# Selection from crystals of three elements by electronic permittivity

The electronic permittivity is to be calculated, candidate by candidate, for 11 crystals of three elements until one matches 2.3 within 0.2. All runs use PBE in the unnamed plane-wave code.

Earlier calculations give the minimum direct gap of each candidate:

| candidate | structure | minimum direct gap (eV) |
|---|---|---|
| AlB2N3 | R3 | 5.207 |
| NbCu3Se4 | P-43m | 1.804 |
| YCuO2 | P6_3/mmc | 2.664 |
| LiAgH2 | Pmn2_1 | 2.023 |
| ZrSiO4 | F-43m | 4.893 |
| Rb2PtF6 | P-3m1 | 2.612 |
| YAlP2 | P3m1 | 1.650 |
| Sc3BN4 | Cmc2_1 | 1.321 |
| AgNO3 | R-3c | 1.975 |
| KBrO3 | R3m | 3.992 |
| HfTiO4 | I4_1/amd | 3.559 |

Prior data on crystals of three elements link a larger minimum direct gap with a lower electronic permittivity in most cases. This relation directs the search.

The first candidate is AgNO3, with an electronic permittivity of 3.5. To lower the result, the search moves to a larger minimum direct gap with YCuO2 (2.664 eV), which gives 4.9. YCuO2 departs from the rule of thumb, as its result lies further from the target. Factors beyond minimum direct gap play a role. Since the value lies above the target, we choose KBrO3, a crystal with a larger minimum direct gap (3.992 eV). It returns 2.7. This is too high, so a crystal with a larger minimum direct gap follows: ZrSiO4, with 4.893 eV. It gives 2.3. After four runs, this crystal is identified as the one sought.